### Finding the biaxial strain in the (0001) plane at which Mn3Ni3AsP2 (P-6) reaches a set maximum atomic spin moment

Question: which biaxial strain in the (0001) plane gives Mn3Ni3AsP2 (P-6) a maximum atomic spin moment of 2.29 μB, within 0.01 μB? It is answered by runs with PBEsol in Quantum ESPRESSO. Only the following settings are available: -2.4, -1.2, 0, +1.2 and +2.4 %.

At 0 %, the first run gives 2.27 μB. That is too low, and one run alone does not show which way to go, so a second run is made at +2.4 %. It gives 2.31 μB.

From the last two runs, a linear estimate gives about +1.2 %. Of the settings available, +1.2 % is nearest: 2.29 μB. The search therefore ends here, after three runs, with a result close enough to 2.29 μB.